### The effective hole mass across crystals that contain thallium and the crystal closest to a target

The task: find, among 9 crystals that contain thallium, a crystal whose effective hole mass is 1.487 mₑ within 0.070 mₑ. We run r2SCAN in GPAW 26.7.0, one candidate at a time. For each candidate, the minimum direct gap is already known from earlier calculations, as listed here.

\begin{tabular}{lrr}
\hline
candidate & structure & minimum direct gap (eV) \\
\hline
Tl3AsSe3 & R3m & 1.0 \\
LiTlCl3 & Fm-3m & 1.7 \\
Tl2CO3 & C2/m & 2.9 \\
Tl2CO3 & P6\_3/mcm & 1.3 \\
Tl3SbBr6 & Fm-3m & 1.0 \\
TlCuO & P4\_322 & 0.7 \\
TlBiSe2 & R-3m & 0.4 \\
InTlB2O6 & R-3 & 2.8 \\
YTlSe2 & I4/mcm & 1.8 \\
\hline
\end{tabular}

For crystals that contain thallium, earlier results point to a pattern: when the minimum direct gap is larger, the effective hole mass is mostly larger as well. We choose candidates with that in mind.

First up is Tl2CO3 (C2/m), which gives 2.291 mₑ. That is too high, so the next pick has a smaller minimum direct gap: YTlSe2, at 1.8 eV. It gives 0.489 mₑ. Too low. We move to a larger minimum direct gap and take InTlB2O6, with 2.8 eV, which gives 1.478 mₑ. That matches the target 1.487 mₑ within the tolerance, so this is the crystal we wanted.